Matching a required volume per atom within a set of crystals of space group R3m

The aim is to find, among 12 crystals of space group R3m, one with a volume per atom of 9.6 Å³ to within 0.8 Å³. I compute the volume per atom for one candidate at a time using PBEsol in the unnamed plane-wave code.

The following table lists the mean atomic mass of all candidates, which is known beforehand.

```
candidate  mean atomic mass (u)
Si7Ge                      33.7
Al                         27.0
Cu                         63.5
MgInGaO4                   39.0
BH12C3N                     4.3
GaSe                       74.3
CdSe                       95.7
ZnBrF                      54.8
C3N4                       13.2
Al3Ga5Sb8                  87.7
InGaZnO4                   44.8
Be3N2                      11.0
```

Earlier results for crystals of space group R3m show that those with a higher mean atomic mass mostly have a larger volume per atom. I use this trend to guide the choice of the next candidate.

I begin with MgInGaO4 and find a volume per atom of 11.7 Å³. The result exceeds the target. I therefore choose Si7Ge, whose mean atomic mass is lower at 33.7 u, and obtain 20.4 Å³. With Si7Ge, the value moved away from the target. Evidently the mean atomic mass is not the only factor at play. With the result above the target, I move to BH12C3N, whose mean atomic mass of 4.3 u is lower. The calculation gives 8.2 Å³. Drawing a straight line through the two most recent results, I place the target at a mean atomic mass of about 7.7 u. Among those left, Be3N2 (11.0 u) lies nearest and gives 6.8 Å³. The result for Be3N2 moved away from the target, against the rule of thumb, so the mean atomic mass is not all that matters. With the result below the target, I move to Al, whose mean atomic mass of 27.0 u is higher. The calculation gives 16.2 Å³. From a linear estimate based on the last two results, I expect the target near a mean atomic mass of 15.8 u. The nearest remaining candidate is C3N4, at 13.2 u, which yields 9.5 Å³. This crystal is the one sought, as its value is close enough to 9.6 Å³ to meet the tolerance.